# Target maximum zone-centre phonon frequency without LO shift among crystals of space group R-3m

Goal: a maximum zone-centre phonon frequency without LO shift of 680 cm⁻¹, within 20 cm⁻¹, among 13 crystals of space group R-3m. One candidate per run, calculated with PET-OMAD-S in UPET. The following volumes per atom come from earlier calculations on the candidates.

| candidate | volume per atom (Å³) |
|---|---|
| ScCuTe2 | 23.2 |
| NaYO2 | 13.7 |
| Ga4Cl7 | 26.1 |
| LiSbTe2 | 27.3 |
| K3Cu3P2 | 22.4 |
| Hf4VC5 | 11.5 |
| CsLaS2 | 31.4 |
| TiSnN2 | 12.1 |
| GaAlSb2 | 23.2 |
| Hf2AgN3 | 13.3 |
| Li4Au | 17.5 |
| Zn2TeSe | 20.4 |
| Cs4HgP2 | 42.9 |

Earlier results for crystals of space group R-3m indicate that those with a larger volume per atom mostly have a lower maximum zone-centre phonon frequency without LO shift, and the search uses this. The first candidate is Zn2TeSe, with a maximum zone-centre phonon frequency without LO shift of 150 cm⁻¹. The result lies below the target, so the search moves to a smaller volume per atom. Hf4VC5, at 11.5 Å³, gives 690 cm⁻¹. This is the crystal being looked for. The search ends after two runs.